# Locating the strain along [11-20] under uniaxial stress at which ZnTe (wurtzite) reaches a target volume per atom

ZnTe (wurtzite): the strain along [11-20] under uniaxial stress is sought at which the volume per atom equals 28.193 Å³ within 0.030 Å³. Runs use PBEsol in VASP. Runs are available only at -2, -1, 0, +1 and +2 %.

At 0 % the result is 27.952 Å³. Stretching a crystal usually gives it more volume. With the value too low, the next run uses +2 % and gives 28.195 Å³.

This meets the target of 28.193 Å³ within tolerance, so no further runs are needed. By interpolation, the value 28.193 Å³ is reached at about +1.98 %.